**Tuning the uniaxial stress of SiGeSn (Pmm2) through the strain along [001] under uniaxial stress**

The uniaxial stress of SiGeSn (Pmm2) should come to 0.367 GPa, within 0.070 GPa. The question is which strain along [001] under uniaxial stress achieves this, and GFN1-xTB calculations in tblite 0.8.0 settle it. The calculations could be run only at -1.5, -0.75, +0.75 and +1.5 %.

The search begins at +1.5 %, which gives 0.696 GPa.

The result is too high. Basic physics says that more stretching needs more tensile stress. This makes +0.75 % the sensible next setting. It returns 0.357 GPa.

This result is close enough to the target of 0.367 GPa. The search is over after two runs.

Interpolation between the runs suggests that +0.772 % would give exactly 0.367 GPa.